## Share of Pb replaced by Mg and the volume per atom of PbSe (rock salt)

Calculations with PET-OMat-S in UPET 0.3.1 show at which share of Pb replaced by Mg the volume per atom of PbSe (rock salt) comes to 21.09 Å³, within 0.50 Å³. The calculations can be done at 0, 25, 50, 75 and 100 % only.

At 0 %, the first run yields 30.04 Å³. The search started from an extreme setting. That run gave a value that was too high. All remaining settings therefore lie on one side. The next choice was 25 %, which gave 28.24 Å³. The value moved the right way but has not reached the target. We continue to 50 %. It yields 26.16 Å³. The step helped but was too small. Going on to 75 % gives 23.76 Å³. This moved toward the target, but not far enough. We go further, to 100 %. The result is 20.88 Å³. The value falls within the tolerance. The search took five runs in all.